For Rb3NbO8 (I-42m), which biaxial strain in the (100) plane gives a volume per atom of 17.77 Å³? Within 0.02 Å³ is close enough. Calculations with PBE in Quantum ESPRESSO will tell. The available settings are -1.5, -1, -0.5 and 0 %. No others can be run.

Run one, at -0.5 %, returns 17.63 Å³.

The current value is too low. It is known that stretching a crystal usually gives it more volume. This points towards 0 %, which gives 17.76 Å³. That lies within the tolerance. The search is complete after two runs.